**The electron affinity of Al2O3 (R-3c) as a function of thickness of a film with (0001) faces**

The aim of this series is to determine at which thickness of a film with (0001) faces the electron affinity of Al2O3 (R-3c) reaches 2.1 eV, within 0.1 eV. Calculations with PBEsol in GPAW are used to answer this. The runs are restricted to 4.3, 8.7, 13 and 17.4 Å, and no other settings are available.

The initial run was made at 8.7 Å and produced 1.8 eV. As the value is too low and the direction of the dependence is not yet known, a second run followed at 4.3 Å, with the result 2.1 eV. This lies within the tolerance of the target, and the search is concluded after two runs.